Which pressure puts the volume per atom of Mg (hcp) at 20.4 Å³, allowing 0.2 Å³ either way? Runs with MACE-MPA-0 in MACE provide the answer. The calculations could be run only at 0, 2, 4 and 8 GPa.

A first run at 0 GPa returns 22.8 Å³.

The value stands too high at this point. Because pressure lowers the volume per atom, the right move is clear. The search goes to 2 GPa. There it finds 21.7 Å³.

By a linear estimate, the target lies near 4.4 GPa. The next run uses the closest setting, 4 GPa. It returns 20.9 Å³.

The change went the right way without arriving. So the next run moves on to 8 GPa. It returns 19.7 Å³.

No setting hits the target. The results for 4 GPa and 8 GPa, two neighbouring settings, bracket 20.4 Å³. Both miss by more than the tolerance. The nearest is 4 GPa, which gives 20.9 Å³. Drawing a straight line between the two results puts the target at roughly 5.7 GPa.